Candidates from a set of 10 crystals of space group Pm that contain boron are calculated one at a time with PBEsol in VASP 6.6.1, until one shows a formation energy of -0.4714 eV/atom within 0.0400 eV/atom. The following table gives the mean atomic mass of each candidate, available before the search.

```
candidate   mean atomic mass (u)
GaIn2BAs4                  76.23
Sc3B5As8                   49.27
Sc3BN4                     25.21
Co4W4B2AsP                 91.55
ScAl3B4N8                  17.57
MnFe3B4                    33.21
Al2B2PN3                   18.57
Co2NiPtB4                  51.86
Al2GaBP2N2                 28.06
CoPd3B4                    52.68
```

Among crystals of space group Pm that contain boron, a higher mean atomic mass mostly goes with a higher formation energy in earlier results. We use this trend to choose the next candidate.

Starting with GaIn2BAs4, we find a formation energy of -0.0043 eV/atom. The value exceeds the target, and we choose Sc3B5As8, whose mean atomic mass is lower at 49.27 u. It gives -0.2045 eV/atom. This is too high, so we turn to a crystal with a lower mean atomic mass: MnFe3B4, with 33.21 u, gives -0.4815 eV/atom. This crystal therefore matches the target of -0.4714 eV/atom, and the search stops after three runs.